# Finding a crystal with a target formation energy among crystals that contain ruthenium

Among 8 crystals that contain ruthenium, we look for one whose formation energy comes to -1.885 eV/atom, with a tolerance of 0.080 eV/atom. We compute the formation energy candidate by candidate, using LDA in Quantum ESPRESSO. The table below lists the known mean atomic mass of each candidate.

```
candidate	structure	mean atomic mass (u)
RuSiO4	I4_1md	32.19
CoPtRuMoSi8	P2/m	56.31
Ti2CuRu	P4/mmm	65.09
IrRu	WC type	146.64
VRuO4	P2_1/c	36.00
RuWN2	Pmm2	78.23
CoRu2	P-62m	87.02
Ti2Ru2AsP	P-6	67.30
```

Earlier results for crystals that contain ruthenium show that those with a higher mean atomic mass mostly have a higher formation energy. I use this to guide the choice.

We start with IrRu, whose formation energy comes out at -0.024 eV/atom.

This is above the target, so we pick a crystal with a lower mean atomic mass next: Ti2Ru2AsP, with a mean atomic mass of 67.30 u. It gives -0.907 eV/atom.

With the result above the target, we turn to a lower mean atomic mass. The candidate RuSiO4 has a mean atomic mass of 32.19 u and gives -2.203 eV/atom.

A straight line through the last two results places the target at a mean atomic mass of about 40.80 u. Of the remaining candidates, VRuO4 comes closest (36.00 u), and it gives -1.923 eV/atom.

This matches -1.885 eV/atom within the tolerance, so the search ends here after four runs.